## Picking, from crystals of space group Im-3m, a crystal with a chosen effective hole mass

Suppose an effective hole mass of 0.749 mₑ is required, within 0.040 mₑ. Which of 13 crystals of space group Im-3m provides it? We calculate candidates one at a time, using VASP with PBEsol. Before starting, we collect the band gap of each candidate from earlier calculations in a table.

| candidate | band gap (eV) |
|---|---|
| Cs4Br3Cl | 4.5 |
| Cs3RbBr4 | 4.2 |
| Cs4BrCl3 | 4.9 |
| Cs4SnPb3Br12 | 1.1 |
| Cs4SnPb3I12 | 0.9 |
| Cs3RbPb4Br12 | 1.4 |
| Cs4SnPb3Cl12 | 1.4 |
| Cs4Sn3PbF12 | 1.5 |
| K4Br3Cl | 4.1 |
| Cs4Sn3PbCl12 | 0.8 |
| LaY3Al4O12 | 2.9 |
| Cs4SnPb3F12 | 2.1 |
| LaAl4Bi3O12 | 2.4 |

To guide the choice, we use a trend from earlier results for crystals of space group Im-3m: those with a larger band gap mostly have a larger effective hole mass. We begin with Cs4BrCl3 and obtain 1.082 mₑ. To bring the result down, the search picks a crystal with a smaller band gap: K4Br3Cl (4.1 eV). It gives 1.022 mₑ. Too high, then. Next is LaY3Al4O12, whose band gap of 2.9 eV is smaller, and it yields 0.766 mₑ. This is the crystal we were looking for, so the search ends.